**On the pressure required for a given lattice parameter c of CaSi (Cmcm)**

For CaSi (Cmcm), the pressure is sought at which the lattice parameter c equals 3.830 Å within a tolerance of 0.006 Å. The calculations are done with PBE in GPAW. A run may be performed at each of the settings 0, 2, 4, 6 and 8 GPa, but at no other setting.

The first run, at 0 GPa, gives 3.903 Å.

With the value too high, the choice of the next setting follows from physics: pressure usually shortens the lattice parameters. The run at 4 GPa gives 3.832 Å. The result agrees with the target of 3.830 Å within the tolerance, so the search is complete after two runs.